Target: a density of 9.482 g/cm³ for MnCo5Ni4 (P3m1), within 0.010 g/cm³. Calculations with PBEsol in the unnamed code search over strain along [1-100] under uniaxial stress. Available settings for runs: -3, -1.5, 0, +1.5 and +3 %, and none in between.

A first calculation at 0 % yields 9.396 g/cm³.

The value so far is too low. Since stretching a crystal usually lowers its density, the next run uses −3 %, which gives 9.507 g/cm³.

The results at −3 % and 0 % bracket the target. At −1.5 %, between them, the result is 9.455 g/cm³.

Between the neighbouring settings −3 % and −1.5 % the result passes 9.482 g/cm³, yet neither result is within tolerance. Closest: −3 %, with 9.507 g/cm³. Interpolating linearly gives about −2.3 %.

The table below lists each run in the order it was made.

\begin{tabular}{lr}
\hline
strain (\%) & density (g/cm³) \\
\hline
0 & 9.396 \\
-3 & 9.507 \\
-1.5 & 9.455 \\
\hline
\end{tabular}